**Tuning the lattice parameter c of LaYAl2O6 (I-42m) by share of Al replaced by Sc**

For LaYAl2O6 (I-42m), we look for the share of Al replaced by Sc that gives a lattice parameter c of 7.5419 Å within 0.0200 Å, using PBEsol calculations in VASP. The setup permits runs at 0, 25, 50, 75 and 100 %. No intermediate or further settings enter the calculation.

We start at 25 % and obtain 7.6651 Å.

The result exceeds the target. We test 75 % to learn which way the value moves and get 7.9072 Å.

The direction is wrong. We switch to the other side with a run at 0 %, which yields 7.5377 Å.

That meets the tolerance, so no further run is needed.